Search over biaxial strain in the (100) plane for a chosen density of HfO2 (P2_1/c)

Target: a density of 9.91 g/cm³ for HfO2 (P2_1/c), within 0.01 g/cm³. Calculations with PBE in GPAW 26.7.0 search over biaxial strain in the (100) plane. Available settings for runs: -1.5, -1, -0.5 and 0 %, and none in between.

Run one: 0 %, with 9.85 g/cm³. It is known that stretching a crystal usually lowers its density. With the current value too low, the next setting is -1 %, giving 9.97 g/cm³. The last two runs, joined by a straight line, point to about -0.50 %. -0.5 % is the closest available and gives 9.91 g/cm³. The result lies within tolerance, and the search is complete after three runs.

Run log, in the order the calculations were made:

```
strain (%)  density (g/cm³)
0                      9.85
-1                     9.97
-0.5                   9.91
```